The target is a volume per atom of 19.55 Å³ for ZnSe (rock salt). A deviation of up to 0.04 Å³ is acceptable. We change the biaxial strain in the (001) plane and calculate with PET-OMat-S in UPET. Keep in mind that only a few settings are available. They are 0, +1, +2 and +3 %.

Our starting point is 0 %. There the calculation gives 19.47 Å³.

The current value is too low. Here the physics helps, since stretching a crystal usually gives it more volume. The next setting is therefore +2 %. It gives 19.92 Å³.

The target lies between the results at 0 % and +2 %. So we try +1 %, which lies between them. It gives 19.68 Å³.

Look at 0 % and +1 %. No other setting lies between them. The target of 19.55 Å³ falls between their results. But both results miss the tolerance. So the search ends with 0 % as the closest, at 19.47 Å³. Drawing a straight line between the two results gives about +0.4 %.

Here are all the runs from this text, one per row, in the order they were made.

```
strain (%)  volume per atom (Å³)
0                          19.47
2                          19.92
1                          19.68
```